We look for the pressure at which the density of B2PN (P3m1) reaches 3.000 g/cm³ within 0.010 g/cm³, and answer this with GFN1-xTB calculations in tblite 0.8.0. Only the settings 0, 1.5, 3 and 6 GPa are open to calculation.

The search begins at 0 GPa, where the result is 2.765 g/cm³. The current result is too low. It is known that pressure raises the density. The search accordingly steps to 3 GPa, where the value becomes 2.913 g/cm³. A straight line through the last two runs reaches the target at about 4.8 GPa. The nearest available setting is 6 GPa, and it gives 3.004 g/cm³. The result meets the target within the tolerance, and the search stops after three runs.